A target effective hole mass among crystals of four elements

Which of 13 crystals of four elements has an effective hole mass of 1.0 mₑ, to within 0.1 mₑ? We calculate the effective hole mass with TASK in GPAW, one candidate at a time. The crystal structures had been relaxed beforehand with a different method, r2SCAN. The following table collects the band gap of the candidates, as found in earlier calculations.

| candidate | structure | band gap (eV) |
|---|---|---|
| SiGe2SnO8 | Pm | 3.41 |
| InCu2BTe4 | I-4 | 1.27 |
| Sr2SiGeN4 | I-4 | 4.86 |
| YSc2InN4 | P4mm | 1.25 |
| ZnCdSn2As4 | I-4 | 0.56 |
| Mg4ZnSe2S3 | Imm2 | 4.51 |
| GaCuSiSe4 | I-4 | 2.37 |
| AlIn2As2P | Imm2 | 1.77 |
| ZnCd4Se2S3 | Imm2 | 2.18 |
| SiGe2SnO8 | P-1 | 3.48 |
| NaGa2CuTe4 | I-42m | 0.60 |
| AlAgSiSe4 | I-4 | 3.18 |
| Li2Ga2SeS3 | C2 | 4.37 |

Earlier results for crystals of four elements show that those with a larger band gap mostly have a larger effective hole mass. This guides the choice of the next candidate.

We start with GaCuSiSe4, whose effective hole mass comes out as 0.6 mₑ.

The result lies below the target. We therefore move to SiGe2SnO8 (P-1), with a larger band gap of 3.48 eV, and obtain 1.4 mₑ.

The linear estimate from the last two results places the target near a band gap of 2.93 eV. The closest remaining candidate is AlAgSiSe4, at 3.18 eV, which yields 1.0 mₑ.

So this crystal is the answer, matching 1.0 mₑ closely enough.